We search 14 crystals of three elements for a crystal whose density is 8.84 g/cm³ to within 0.20 g/cm³. Each candidate is calculated separately with PBE, using VASP. The following table lists the candidates together with their known mean atomic mass.

| candidate | structure | mean atomic mass (u) |
|---|---|---|
| Mg2CdSe3 | P-3m1 | 66.32 |
| WSi4B | F-43m | 51.16 |
| PdPtSe2 | P-6m2 | 114.86 |
| V2SiN2 | P-6m2 | 31.60 |
| In5PtCl | P4/mmm | 114.95 |
| CdP2C | P-4m2 | 46.59 |
| HoGeF4 | Cmmm | 52.26 |
| Ta2Bi2O | P-6m2 | 159.17 |
| Sc2Ga4S | P-4m2 | 57.27 |
| TiBeH2 | P4/mmm | 14.72 |
| Mg3ZrN3 | Pm-3m | 29.45 |
| BaTa3O2 | R-3m | 118.70 |
| Al3Co2Ru | P4/mmm | 49.98 |
| La2NbO3 | R-3m | 69.79 |

We can use a trend from earlier results for crystals of three elements: those with a higher mean atomic mass mostly show a higher density. First, La2NbO3 is calculated, with a result of 7.29 g/cm³. The result lies below the target, so we pick PdPtSe2, whose mean atomic mass of 114.86 u is higher. Its result is 8.81 g/cm³. This matches the target of 8.84 g/cm³ within the tolerance, so this crystal is the one we were looking for, found after two runs.